We determine at what biaxial strain in the (001) plane the mean nearest-neighbour distance of Sr2CuO3 (Immm) comes to 2.119 Å within a tolerance of 0.001 Å. The calculations are carried out with PBEsol in SIESTA. The setup permits computations at 0, +0.5, +1 and +1.5 %, and no further settings are included in the series.

At 0 %, the starting point of the search, the result is 2.126 Å.

With the first run placed at the outermost setting and its result above the target, every remaining candidate lies on one side. The next step is +1 %, and it gives 2.119 Å. The result therefore agrees with the target of 2.119 Å within the tolerance, and no further runs are needed.